Using HSE06@PBE in GPAW, we calculate the band gap of 12 crystals of space group Pm in sequence until one reaches 3.5 eV within 0.2 eV. Prior relaxation of the structures used PBE. For all candidates, the mean atomic mass is available beforehand:

```
candidate    mean atomic mass (u)
AlIn2AsN4                   48.45
GaAl3N4                     25.84
BeCd2HgS4                   70.33
MgZn2CdS4                   49.46
ZrHfSiGeO8                  41.54
Al5InN6                     27.81
ZnBeCd2Se4                  76.89
YGaH2O4                     28.08
BaCa7Zn4S12                 44.34
Bi2Sb2Te5Se                137.85
ZnCd3Te2S2                  90.24
Si5GeN8                     23.22
```

Guided by earlier results for crystals of space group Pm, in which the band gap is mostly smaller where the mean atomic mass is higher, the search proceeds accordingly.

For AlIn2AsN4, the first candidate, the band gap comes out as 1.0 eV. This is too low, so a crystal with a lower mean atomic mass follows: Si5GeN8, with 23.22 u. It gives 5.4 eV. Linear estimation gives a mean atomic mass of about 34.11 u for the target. Among the candidates left, YGaH2O4 lies nearest at 28.08 u, and its result is 4.8 eV. The result exceeds the target. We turn to BaCa7Zn4S12, whose mean atomic mass is higher at 44.34 u, and obtain 3.5 eV. No further candidates need to be examined, since this crystal meets the tolerance.